### Pressure needed for a given volume per atom of NbIrRu2O8 (Imm2)

For NbIrRu2O8 (Imm2), the pressure is adjusted until the volume per atom comes to 10.732 Å³, within 0.020 Å³. The volume per atom is calculated with r2SCAN+D3(BJ)-ATM in the unnamed plane-wave code. Runs are available only at 0, 2.5, 5 and 10 GPa.

The first run, at 5 GPa, gives 10.643 Å³.

The last result was too low. The next setting was chosen on the side indicated by a known effect. That effect is that pressure lowers the volume per atom. With 2.5 GPa, the value is 10.735 Å³.

The target of 10.732 Å³ is reached within the tolerance. The search ends here after two runs.